Band gap across crystals of space group C222_1: search for a target value

This search looks for a crystal with a band gap of 2.6 eV, within 0.2 eV, among 14 crystals of space group C222_1. Each candidate in turn gets a PBEsol calculation in the unnamed code. The following table lists the formation energy for each candidate, taken from earlier calculations.

| candidate | formation energy (eV/atom) |
|---|---|
| SiGeO4 | -2.239 |
| MgZnHgTe3 | -0.440 |
| NaLiAl2O4 | -2.653 |
| SiCO4 | -1.896 |
| Ga2InN3 | -0.353 |
| AlGaInSb2P | -0.162 |
| AlGa2Sb2As | -0.189 |
| AlGa2Sb3 | -0.120 |
| AlGa2AsN2 | -0.420 |
| GaPO4 | -2.174 |
| NaLiAl2Se4 | -0.990 |
| NaLiIn2Se4 | -0.766 |
| SnSiO4 | -2.082 |
| AlGa2AsP2 | -0.421 |

Earlier results for crystals of space group C222_1 show that those with a higher formation energy mostly have a smaller band gap. This guides the choice of the next candidate.

A calculation on NaLiAl2O4 opens the search and returns 4.1 eV. The result lies above the target. We move to a higher formation energy and take SiCO4 (-1.896 eV/atom), which yields 6.5 eV. The result for SiCO4 increases the distance to the target, against expectation from its formation energy. The search proceeds with other candidates. Since the value is too high, the next choice is AlGa2Sb3, with a higher formation energy of -0.120 eV/atom. The calculation returns 0.4 eV. We next calculate NaLiIn2Se4, whose formation energy of -0.766 eV/atom lies nearest to the estimate of about -0.761 eV/atom from a straight line through the last two results. It gives 1.5 eV. The result lies below the target. We move to a lower formation energy and take NaLiAl2Se4 (-0.990 eV/atom), which yields 2.5 eV. This crystal matches the target of 2.6 eV, so no further candidate is needed.